# Choice of shear strain between [110] and [001] for a target maximum zone-centre phonon frequency without LO shift in OsSi (CsCl type)

The question is which shear strain between [110] and [001] gives OsSi (CsCl type) a maximum zone-centre phonon frequency without LO shift of 266.91 cm⁻¹, allowing a deviation of 5.00 cm⁻¹. I answer it with SIESTA, at the optB88-vdW level. For this question I am restricted to runs at 0, +1.5, +3 and +4.5 %.

I start at 0 % and obtain 231.76 cm⁻¹. The first run used a setting at one end of the available range, and its result was too low. Only the settings on one side of it are left, so I run +3 % next. It gives 250.73 cm⁻¹. From the last two runs, a straight line points to about +5.6 %. At +4.5 %, the nearest available setting, the result is 277.17 cm⁻¹. Since the settings +3 % and +4.5 % are adjacent and bracket 266.91 cm⁻¹ without either coming within the tolerance, no setting satisfies the target. I take +4.5 %, with 277.17 cm⁻¹, as the closest result. Linear interpolation between the two suggests about +3.9 %.